To find the biaxial strain in the (010) plane for which the minimum direct gap of BeCd2HgTe4 (Pm) equals 0.62 eV within 0.01 eV, we run a series of PBE calculations in Quantum ESPRESSO. Runs can be carried out at -1.5, -0.75, 0, +0.75 and +1.5 % but not in between or beyond these settings.

The first run, at 0 %, gives 0.56 eV. The result lies below the target. To learn which way to go, we add a run at −1.5 %, which gives 0.64 eV. Since the results at −1.5 % and 0 % bracket the target, the next run is at −0.75 %, in between. It yields 0.62 eV. The result falls within the tolerance, which completes the search in three runs.